## Computational screening of crystals of space group I4/m by elastic constant C44

One at a time, 10 crystals of space group I4/m are calculated with EAM in LAMMPS until one gives an elastic constant C44 of 51.6 GPa within 2.0 GPa. Previously calculated values of the mean nearest-neighbour distance for all candidates are collected in the table that follows.

```
candidate  mean nearest-neighbour distance (Å)
Ag4Mo                                   2.8779
TaPt4                                   2.7759
Pt4W                                    2.7887
Pd4W                                    2.7845
AgW4                                    2.7587
CoNi2Pt12                               2.6806
Al4Pt                                   2.7941
Ni2CuPt12                               2.6811
Co2NiPt12                               2.6824
AlPt4                                   2.7666
```

Guided by earlier results for crystals of space group I4/m, in which a larger mean nearest-neighbour distance mostly accompanies a lower elastic constant C44, the search picks candidates accordingly.

The first candidate, Pd4W, gives an elastic constant C44 of 58.9 GPa.

Since the value is too high, Al4Pt is tried next, having a larger mean nearest-neighbour distance of 2.7941 Å. It yields 55.4 GPa.

Next is Ag4Mo, whose mean nearest-neighbour distance of 2.8779 Å is larger. Its result is 50.3 GPa.

Since this agrees with the target of 51.6 GPa, the search ends with this crystal.